### Dependence of the minimum direct gap of SiO2 (P3_221) on biaxial strain in the (0001) plane

This section determines the biaxial strain in the (0001) plane for which the minimum direct gap of SiO2 (P3_221) is 5.986 eV within 0.008 eV. All runs use PBEsol in VASP. Runs are available at -2.4, -1.2, 0, +1.2 and +2.4 % and at no intermediate or further settings.

At -1.2 %, the first calculation gives 6.027 eV.

Because the value is too high and one point does not give the direction, the next run is at -2.4 %. The result is 6.060 eV.

A linear estimate from the last two results gives about +0.3 %. The closest setting that can be used is 0 %, and it gives 5.991 eV.

The result is within the tolerance, which ends the search. In total, three runs were needed.